The question here is at which share of C replaced by Si the lattice parameter b of CN (Pnnm) reaches 5.77 Å, within 0.10 Å. We answer it with PBEsol calculations in VASP. The available settings are limited to 0, 25, 50, 75 and 100 %.

Starting at 50 %, the result is 6.15 Å. Since the value is too high and one run shows no direction, we add a run at 0 %. It comes out at 5.28 Å. From a straight line through the previous two runs, the estimate is about 28 %. The next run is at 25 %, as near to it as we can get, giving 5.81 Å. The result is close enough to the target, so we are done after three runs.